The task is to identify which of 16 crystals that contain titanium has an electronic permittivity of 10.064, within 0.100. The electronic permittivity is calculated for one candidate at a time with PBE in VASP. For each candidate, the band gap is already known from previous calculations and is listed below.

\begin{tabular}{lrr}
\hline
candidate & structure & band gap (eV) \\
\hline
BaTi2PbO6 & Amm2 & 2.5 \\
SrCaZrTiO6 & I-4 & 2.8 \\
La2MgTiO6 & R-3 & 3.2 \\
Li8TiO6 & R-3 & 3.3 \\
NaLi3TiSe4 & P-43m & 2.2 \\
TiSiO4 & Pmma & 3.3 \\
TiGeO4 & P-42\_1m & 1.5 \\
TiSi3O8 & P3 & 4.2 \\
NaTi2BiO6 & C2/m & 2.8 \\
ZrHf2TiO8 & C222 & 2.9 \\
BaTiSnPbO6 & Imm2 & 2.5 \\
HfTiO4 & I4\_1/a & 3.2 \\
Mg2ZrTiO6 & Amm2 & 3.0 \\
ZrTiGe2O6 & I4mm & 1.7 \\
TiBe2GeO6 & R3 & 3.0 \\
TiO2 & fluorite & 1.1 \\
\hline
\end{tabular}

For crystals that contain titanium, earlier results indicate that the electronic permittivity is mostly lower where the band gap is larger. This trend is used to select the next candidate.

The search begins with TiSiO4. Its electronic permittivity is calculated as 2.653.

With the result too low, a candidate with a smaller band gap is selected, namely TiO2 at 1.1 eV. It yields 10.110.

This crystal meets the target of 10.064 within the tolerance and is the one sought.